Screening films that contain magnesium for a target band gap

Target: a band gap of 5.958 eV within 0.200 eV, among 10 films that contain magnesium. Each candidate is calculated in turn with LDA in SIESTA.

Earlier calculations give the following values of mean nearest-neighbour distance for the candidates:

| candidate | crystal structure | film | mean nearest-neighbour distance (Å) |
|---|---|---|---|
| Mg2ZnCdO4(001) | – | 12 Å, Cd at the surface | 2.0912 |
| Mg2Al3Cu2Ge(001) | – | 14 Å, Ge at the surface | 2.4980 |
| Mg2ZnSnO4(001) | – | 12 Å, Sn at the surface | 2.0844 |
| Li5Mg6Al9(100) | – | 10 Å, Mg at the surface | 2.7851 |
| MgSnCS(11-20) | R3m | 3.8 Å | 2.1403 |
| Mg2Al3CdCu2(001) | – | 14 Å, Cd at the surface | 2.5400 |
| MgO(001) | rock salt | 12.6 Å | 2.0842 |
| MgGeAs2(110) | I-42d | 6.3 Å | 2.4505 |
| MgF2(110) | rutile | 13.1 Å | 1.9427 |
| Mg2TiAl3Cu2(001) | – | 14 Å, Ti at the surface | 2.5260 |

The choice is guided by earlier results for films that contain magnesium: where the mean nearest-neighbour distance is larger, the band gap is mostly smaller. The first candidate is Mg2Al3CdCu2(001), with a band gap of 0.000 eV. The result is too low, so MgF2(110) follows, with a smaller mean nearest-neighbour distance of 1.9427 Å. It yields 5.833 eV. This crystal meets the target 5.958 eV within the tolerance and ends the search after two runs.